Band gap of crystals of two elements and selection of a candidate

A crystal with a band gap of 5.56 eV, within a tolerance of 0.07 eV, is sought among 10 crystals of two elements. Calculations are performed one crystal at a time, with PBEsol in VASP 6.6.1. These calculations start from structures relaxed with a different method, r2SCAN. Known values of the mean atomic mass for all candidates are given in the following table.

```
candidate        mean atomic mass (u)
TaGe2 (P6_222)                  108.7
SiGe (wurtzite)                  50.4
SiO2 (I4/mmm)                    20.0
SiGe2 (Imm2)                     57.8
AgRe2 (Cmmm)                    160.1
Ta2Ag (Cmmm)                    156.6
TaC (P-62m)                      96.5
AgCl (P6_3/mmc)                  71.7
Si5Sn (P3m1)                     43.2
Ge3N4 (I-43d)                    39.1
```

Among crystals of two elements, a higher mean atomic mass has mostly been found together with a smaller band gap in earlier results, and the search is guided accordingly.

Starting with SiGe, a value of 0.35 eV was obtained. Being below the target, the result points to a lower mean atomic mass. For SiO2 (mean atomic mass 20.0 u), the calculation gave 5.52 eV. This is within the tolerance of the target, so this crystal is the one sought, and the search was ended after two runs.